Goal: find which of 14 crystals that contain sulfur has a minimum direct gap of 2.63 eV, within 0.10 eV. Candidates are calculated one at a time with HSE06 in VASP. Structures come from an earlier relaxation with r2SCAN.

Each candidate's mean atomic mass is known beforehand:

```
candidate                  mean atomic mass (u)
Hg7SeS6 (Imm2)                            119.7
Cd2SeS (Pmmn)                              84.0
Ca5Se4S (Immm)                             54.8
Sc2BeP2S (P-6m2)                           32.2
Mg3SeS2 (Cm)                               36.0
LaAlS3 (cubic perovskite)                  52.4
Mg3Hg2S5 (I-4m2)                           63.4
TiPt2SnS8 (C2/m)                           67.8
Sn3TeSeS (P3m1)                            99.1
ZnS (rock salt)                            48.7
Al2S3 (I4_1md)                             30.0
ScInB2S6 (R-3)                             37.4
Ga2GeS (I-42d)                             61.0
Sc4S3O3 (P2/m)                             32.4
```

The choice is guided by earlier results for crystals that contain sulfur: there, a higher mean atomic mass mostly means a smaller minimum direct gap.

LaAlS3 comes first and gives 1.22 eV. This is too low, so next is a crystal with a lower mean atomic mass: Al2S3, with 30.0 u. It gives 4.26 eV. The last two results, joined by a straight line, point to a mean atomic mass near 42.0 u. Among those left, ScInB2S6 at 37.4 u is closest, and it gives 2.59 eV. This crystal is therefore the one looked for. Search complete after three runs.